Searching among crystals of space group F-43m for a target density

Which of 11 crystals of space group F-43m has a density of 4.15 g/cm³, within 0.30 g/cm³? To answer this, the density was calculated one candidate at a time using MACE-MPA-0 in MACE.

For each candidate, the mean atomic mass is already known, as shown in the table below.

```
candidate   mean atomic mass (u)
GdMgHgPt                     144
BaLaAgTeO6                    61
SrLaTaZnO6                    57
TiAlNiCu                      49
CaMgCr4O8                     29
Li2PtSb                       83
NdTaZnPbO6                    69
HfTaZnRe                     153
GeSnO4                        43
MnCoIrGe                      95
AlCu2Ru                       64
```

Earlier results for crystals of space group F-43m show that those with a higher mean atomic mass mostly also have a higher density, and this trend was used to guide the choice of candidates. The search begins with TiAlNiCu, for which the calculation gives 6.19 g/cm³. The value is above the target, so the search moves to a candidate with a lower mean atomic mass. This is CaMgCr4O8, whose mean atomic mass is 29 u, and it gives 4.11 g/cm³. Since this result lies within the tolerance, this crystal is the one being looked for, and the search was complete after two runs.